### Determination of the strain along [100] under uniaxial stress that gives V5SiB2 (I4/mcm) a prescribed density

Calculations with PET-OMat-S in UPET 0.3.1 are used to find the strain along [100] under uniaxial stress at which the density of V5SiB2 (I4/mcm) comes to 5.579 g/cm³, allowing a deviation of 0.006 g/cm³. Only the settings -1.2, 0, +1.2 and +2.4 % are accessible to calculation.

The initial run is made at 0 %. It gives 5.620 g/cm³. The next run uses +2.4 % and gives 5.538 g/cm³. This setting was chosen because the value so far was too high, and stretching a crystal usually lowers its density.

A linear estimate from the last two results places the target near +1.2 %. The run is therefore made at +1.2 %, the closest setting available, and yields 5.579 g/cm³. This result agrees with the target of 5.579 g/cm³ within the tolerance, and the search ends after three runs.